**Screening crystals of space group P6_3mc for a wanted maximum zone-centre phonon frequency without LO shift**

Out of 12 crystals of space group P6_3mc, we want the one with a maximum zone-centre phonon frequency without LO shift of 331.83 cm⁻¹ within 20.00 cm⁻¹. The maximum zone-centre phonon frequency without LO shift comes from PET-OMAD-S calculations in UPET, done candidate by candidate.

Earlier calculations give the volume per atom for each candidate, as listed below.

| candidate | volume per atom (Å³) |
|---|---|
| MgZnCdTe3 | 31.828 |
| Zn2CdO3 | 13.126 |
| MgHgTe2 | 33.953 |
| TiSiC2 | 11.636 |
| Mg2Pt3O8 | 11.328 |
| TaGaC2 | 13.369 |
| HgS | 25.319 |
| ZnO | 11.801 |
| NaSnN | 17.356 |
| Cd4HgS5 | 24.863 |
| WSiC2 | 11.505 |
| ZnHgS2 | 22.087 |

A useful guide for crystals of space group P6_3mc: in earlier results, a larger volume per atom mostly came with a lower maximum zone-centre phonon frequency without LO shift. We choose candidates with this in mind.

For TiSiC2, the first candidate, the maximum zone-centre phonon frequency without LO shift is 784.83 cm⁻¹. The result is above the target. We move to a larger volume per atom and pick MgZnCdTe3 (31.828 Å³), which gives 275.11 cm⁻¹. Below target, so we go to Cd4HgS5, whose volume per atom is smaller at 24.863 Å³. Result: 293.37 cm⁻¹. To bring the value up we choose a smaller volume per atom: ZnHgS2 has 22.087 Å³ and gives 327.29 cm⁻¹. This is within the tolerance, so the search ends with this crystal after four runs.